How the biaxial strain in the (001) plane controls the volume per atom of TaAs (I4_1md)

We want to know the biaxial strain in the (001) plane for which the volume per atom of TaAs (I4_1md) comes to 17.086 Å³ within 0.020 Å³. Calculations with PBEsol, carried out in VASP 6.6.1, will tell us. The set of possible settings is fixed: runs can be made at -1, -0.5, 0, +0.5 and +1 %, but not at any other value.

As a starting point we take -0.5 %, and the result is 17.010 Å³.
Since the value is too low and stretching a crystal usually gives it more volume, there is no need to test settings on the other side. The next run, at 0 %, produces 17.083 Å³.
This result is within the tolerance, which completes the search.